Among 11 crystals of space group P-6m2, a crystal with a degree of spin polarisation near the Fermi level of 59.9 %, within 2.0 %, is sought. Candidates are calculated one after the other with LDA in SIESTA. The crystal structures had been relaxed with PBE before these calculations were made.

The table below lists the known mean atomic mass of each candidate.

```
candidate    mean atomic mass (u)
Sc2Mn2N3Cl3                    35
Al5Co3Ir2                      70
Co2PdIrGe2                     94
Co4WMo3                        88
MgCo4Ge                        55
Y2MnCrO6                       38
Al5Co3Ni2                      43
Co2PdPtGe2                     94
Co2PdRuGe2                     78
Mn2In2N3Cl3                    49
Co5Pd                          67
```

The selection is guided by a trend seen in earlier results for crystals of space group P-6m2: where the mean atomic mass is higher, the degree of spin polarisation near the Fermi level is mostly lower. A first calculation was made for Co2PdIrGe2, giving 47.1 %. The value is too low. The search moves to a lower mean atomic mass. For Co4WMo3, with 88 u, the result is 9.9 %. With Co4WMo3, the result moved in the wrong direction, contrary to the rule of thumb. The mean atomic mass alone is evidently not decisive, and the search was carried on. Since the result was too low, Al5Co3Ni2 was chosen next for its lower mean atomic mass of 43 u. A value of 59.0 % was obtained. With this result, the crystal sought is identified, and the search is stopped.